The question is at what strain along [001] under uniaxial stress the mean nearest-neighbour distance of PtIrWMo (Pmm2) equals 2.7394 Å, give or take 0.0006 Å. Each run is an r2SCAN calculation in VASP. Keep in mind that runs are restricted to -2, -1, 0, +1 and +2 %.

The first run, at 0 %, gives 2.7409 Å. That is too high. One run alone does not tell which way to go, so the next is at −2 %. It gives 2.7440 Å. The last two runs, joined by a straight line, point to about +1.0 %. So the next run is at +1 %, the nearest setting available, and it gives 2.7380 Å. Between 0 % and +1 % there are no other settings, and the target of 2.7394 Å lies between their results. Neither result is within the tolerance, so no setting fits. The best we have is +1 %, giving 2.7380 Å. A linear estimate places the target near +0.5 %.